The task is to find, among 12 crystals of space group Fm-3m, one whose formation energy is -1.629 eV/atom to within 0.060 eV/atom. Each candidate is calculated in turn with PBE in CP2K 2026.2. From earlier calculations we already know the mean nearest-neighbour distance of every candidate. These values are collected in the following table.

| candidate | mean nearest-neighbour distance (Å) |
|---|---|
| Ca2LiReO6 | 2.058 |
| Cs2PbCl6 | 2.861 |
| ScNbPb2O6 | 2.189 |
| Li6HgCl8 | 2.635 |
| Ba2ZrTiO6 | 2.206 |
| K2NbBiO6 | 2.201 |
| Sr2NiWO6 | 2.112 |
| RbK2BiCl6 | 3.047 |
| AlW3 | 2.731 |
| K2InAgCl6 | 2.803 |
| Ba2TiRuO6 | 2.183 |
| K2PtI6 | 3.018 |

Among crystals of space group Fm-3m, a larger mean nearest-neighbour distance has mostly gone with a higher formation energy in earlier results. This tells us where to look first.

We start with Cs2PbCl6. Its formation energy is -1.415 eV/atom.

To bring the result down, we pick a crystal with a smaller mean nearest-neighbour distance, namely AlW3 at 2.731 Å. The calculation gives 0.164 eV/atom.

With AlW3, the result moved away from the target although the mean nearest-neighbour distance pointed the other way. We take this into account and go on. To bring the result down, we pick a crystal with a smaller mean nearest-neighbour distance, namely Ca2LiReO6 at 2.058 Å. The calculation gives -2.332 eV/atom.

From the last two results, a straight line suggests a mean nearest-neighbour distance of roughly 2.248 Å. Among the candidates still open, Ba2ZrTiO6 is closest with 2.206 Å. It gives -3.183 eV/atom.

This is a reminder that mean nearest-neighbour distance is only a guide. The result for Ba2ZrTiO6 went the wrong way, and the search goes on. To bring the result up, we pick a crystal with a larger mean nearest-neighbour distance, namely Li6HgCl8 at 2.635 Å. The calculation gives -1.613 eV/atom.

So this crystal fits the target within the tolerance, and we stop here.